**Target band gap for MoTeSe (R3m): search over biaxial strain in the (0001) plane**

Calculations with PBE+D3(BJ) in GPAW 26.7.0 are used to determine the biaxial strain in the (0001) plane at which the band gap of MoTeSe (R3m) equals 0.60 eV, within 0.01 eV. Calculations are available only at the following settings: -1, 0, +1 and +2 %.

The first run, at 0 %, gives 0.55 eV. Being too low, and with the direction not yet known from one run, the result calls for a second run at +2 %. This gives 0.49 eV.

The linear estimate from the last two runs is about -1.7 %. The run is made at -1 %, the nearest available setting, and gives 0.60 eV. The deviation from the target is within the tolerance. The search therefore ends.